To find the uniaxial strain along z at which BAs (zinc blende) has an energy above the undeformed crystal of 7.7 meV/atom (within 0.5 meV/atom), I ran r2SCAN calculations in the unnamed plane-wave code. Only +0.5, +1, +1.5, +2, +2.5 and +3 % are available as settings for the runs.

I started at +2 %, which gives 4.9 meV/atom. So far the value is too low. The next setting follows from the fact that the energy rises as the crystal is deformed further, which points to +2.5 %. Its result is 7.6 meV/atom. That result is within the tolerance of the target, which ends the search.